### Screening films that contain manganese by electron affinity

The goal is a crystal with an electron affinity of 4.91 eV, within 0.09 eV. The candidates are 9 films that contain manganese. We compute them one after another with PBE in Quantum ESPRESSO 7.5.

The table gives the mean nearest-neighbour distance of the candidates, taken from earlier calculations.

```
candidate      crystal structure                     film  mean nearest-neighbour distance (Å)
MnCdS2(100)               Pmn2_1                    6.1 Å                                2.397
NbMnO4(100)                I-4m2                    7.9 Å                                1.899
KMnS2(001)                  C2/c                    4.9 Å                                2.516
CaMnO3(100)                 Pnma                    8.0 Å                                1.934
Na2MnCl4(010)               Pbam                    6.0 Å                                2.561
Sr3Mn2O5(001)                  –  13 Å, Mn at the surface                                2.288
V2Mn2O7(110)                C2/m                    5.1 Å                                1.791
MnPBr(100)                Pca2_1                   11.7 Å                                2.306
BaMnO3(11-20)           P6_3/mmc                    5.8 Å                                2.045
```

Among films that contain manganese, those with a larger mean nearest-neighbour distance mostly have a smaller electron affinity, according to earlier results. The search uses this trend.

The search begins with BaMnO3(11-20). Its electron affinity is 3.71 eV.

The value lies below the target, so we move to a smaller mean nearest-neighbour distance. V2Mn2O7(110) has 1.791 Å and gives 4.87 eV.

With this result inside the tolerance, the search identifies this crystal and stops.